This entry follows a search through 11 crystals that contain yttrium for a formation energy of -1.848 eV/atom, within 0.070 eV/atom. Each candidate is calculated in turn with optB86b-vdW, using VASP. From earlier calculations, the candidates have the following values of mean nearest-neighbour distance:

```
candidate	mean nearest-neighbour distance (Å)
Y2Sc3N5 (I4/mmm)	2.2481
Y3Mg2Al (P-3m1)	3.1830
Y3AlO (Pm-3m)	2.5437
YPt6B2 (P6/mmm)	2.2438
YZrN2 (R-3m)	2.3264
Y2Sc5InN8 (C222)	2.2548
Y3Mg2In (P-3m1)	3.1882
Y2Sc5AlN8 (C222)	2.2330
YAlO3 (cubic perovskite)	1.9986
Y3ScO (Pm-3m)	2.6127
Y3Mg2Sn (P-3m1)	3.1627
```

Among crystals that contain yttrium, a larger mean nearest-neighbour distance has mostly gone with a higher formation energy in earlier results, and the search uses that as a guide. The search begins with Y3Mg2Sn, at -0.375 eV/atom. Since that is too high, we pick Y3ScO, whose mean nearest-neighbour distance is smaller at 2.6127 Å. Its result is -1.237 eV/atom. A straight line through the last two results puts the target at a mean nearest-neighbour distance of about 2.2229 Å. Of the crystals left, Y2Sc5AlN8 comes nearest (2.2330 Å) and gives -1.888 eV/atom. So this is the crystal we were looking for.